# A crystal with a chosen band gap among crystals that contain zinc

To find, among 14 crystals that contain zinc, the one with a band gap of 5.551 eV, within 0.200 eV, I calculated the candidates one by one using HSE03 in VASP 6.6.1. I should add that the structures used here had already been relaxed with PBEsol. The mean atomic mass was known beforehand for all candidates, and I have listed it in the table below.

```
candidate           mean atomic mass (u)
ZnCdP4 (F222)                      50.28
ZnSiO3 (R-3)                       28.29
ZnF2 (rutile)                      34.46
ZnS (P6_3mc)                       48.72
ZnCd7Te4Se2S2 (Pm)                 99.04
Zn2TeSe (R3m)                      84.33
La2TiZnO6 (R-3)                    48.71
MgZnHgS3 (P3m1)                    64.41
ZnSiO3 (Cm)                        28.29
MgZnCd4O6 (Cm)                     52.94
HfZnCdSnO6 (R3)                    57.10
ZnCd3P8 (C222)                     54.20
CaZnSe2 (P3m1)                     65.85
ZnH2SO5 (P-1)                      19.94
```

The choice was guided by earlier results for crystals that contain zinc, where those with a higher mean atomic mass mostly have a smaller band gap.

For Zn2TeSe, the first one I calculated, the result was 1.383 eV. That is too low, so next I took a crystal with a lower mean atomic mass: ZnSiO3 (R-3), whose mean atomic mass is 28.29 u. It gave 5.603 eV. That matches 5.551 eV, so this crystal is the one the search was after.